To identify the biaxial strain in its plane giving an electron affinity of 5.73 eV (tolerance 0.01 eV) for GeSe2 (single layer), we performed HSE06 calculations in VASP at several settings. Prior to these calculations, the geometries were optimised with r2SCAN. Runs are available at 0, +0.8, +1.6 and +3.2 % and at no other settings.

At 0 %, the calculated value is 5.54 eV.

An undershoot at the very first run, which used the outermost setting, leaves a single direction open. Moving one step in that direction, to +0.8 %, gives 5.59 eV.

A linear estimate based on the last two points places the target near +3.04 %. We therefore ran at +3.2 %, the closest setting available, and obtained 5.73 eV.

This lies within the tolerance, and the search ends here.

For completeness, the calculations are collected in the following table in chronological order.

\begin{tabular}{lr}
\hline
strain (\%) & electron affinity (eV) \\
\hline
0 & 5.54 \\
0.8 & 5.59 \\
3.2 & 5.73 \\
\hline
\end{tabular}